## Choosing the biaxial strain in the (10-10) plane at which Si9Ge5 (R3m) attains a required density

At which biaxial strain in the (10-10) plane does the density of Si9Ge5 (R3m) reach 3.521 g/cm³, to within 0.005 g/cm³? Calculations with PET-MAD-S 1.6 in UPET are used to find out. A run may be requested at -1, -0.5, 0, +0.5 and +1 %, but not at any other setting.

A first calculation at 0 % yields 3.472 g/cm³. So far the result is too low. Given that stretching a crystal usually lowers its density, the setting on the side indicated is −0.5 %, and it yields 3.497 g/cm³. From the last two runs, a linear estimate places the target near −0.98 %. The run at −1 %, the nearest available, yields 3.521 g/cm³. This meets the target. The setting sought is −1 %, where the value is 3.521 g/cm³, and three runs were needed to find it.